The target is a volume per atom of 14.09 Å³ for TaCoIrRu (Pmmm), with a tolerance of 0.01 Å³. The setting varied is strain along [100] under uniaxial stress. Each run is a PET-OMat-S calculation in UPET 0.3.1. Only -1.6, -0.8, 0, +0.8 and +1.6 % can be used as settings.

At 0 %, the first result is 14.04 Å³.

So far the result is too low. Since stretching a crystal usually gives it more volume, the search moves to +0.8 %. The value there is 14.07 Å³.

The next setting comes from a straight line through the last two runs, which gives about +1.33 %. The nearest available choice is +1.6 %. The run there gives 14.10 Å³.

This lies close enough to the target of 14.09 Å³. The search stops after three runs.